### Finding a crystal with a chosen formation energy among crystals that contain phosphorus

This search covers 8 crystals that contain phosphorus. The target is a formation energy of -0.13 eV/atom, within 0.01 eV/atom, calculated with MACE-MPA-0+D3(BJ) in MACE for one candidate at a time. The following table lists the mean atomic mass of each candidate, which is already known.

```
candidate    structure  mean atomic mass (u)
In6SbAs2P3        P3m1                    88
Ga5As3P2           R3m                    64
Ga3AsP2             Cc                    58
Al4SbAsP2        P-42m                    46
Be2SiGeAsP3         P1                    36
In4Sb3P          P-43m                   107
Li3PO4            Pnma                    14
Ga2In4Sb3P3         Cm                    88
```

Among crystals that contain phosphorus, a higher mean atomic mass has in earlier results mostly gone with a higher formation energy. The search makes use of this.

First, Ga3AsP2 is calculated, giving -0.39 eV/atom.

This is too low, so a crystal with a higher mean atomic mass is taken next: In6SbAs2P3, whose mean atomic mass is 88 u. It gives -0.13 eV/atom.

This crystal is the one sought, and the search ends here.